Target for this search: a minimum direct gap of 2.68 eV, within 0.10 eV, among 9 crystals that contain magnesium. Candidates are calculated in turn with PBE+D3(BJ) in VASP 6.6.1. All structures come from an earlier relaxation with PBE.

The table gives the known mean atomic mass of every candidate.

```
candidate,structure,mean atomic mass (u)
MgZn3O4,Amm2,35.56
MgO,rock salt,20.15
SrMgF4,Cmc2_1,31.32
MgZnO2,R-3m,30.42
SrLi8MgB4O12,P2/m,15.49
Mg2Zn3O5,Imm2,32.47
MgCdS2,P3m1,50.21
MgZn2O3,P6_3mc,33.84
MgZnIn4O8,F-43m,48.35
```

For crystals that contain magnesium, earlier results indicate that minimum direct gap mostly falls where mean atomic mass is higher. The search uses this to pick candidates.

The search begins with SrLi8MgB4O12, which gives 4.65 eV. Too high. Next is MgZnO2, whose mean atomic mass of 30.42 u is higher, with a result of 2.73 eV. That matches 2.68 eV closely enough, so the search stops after two runs.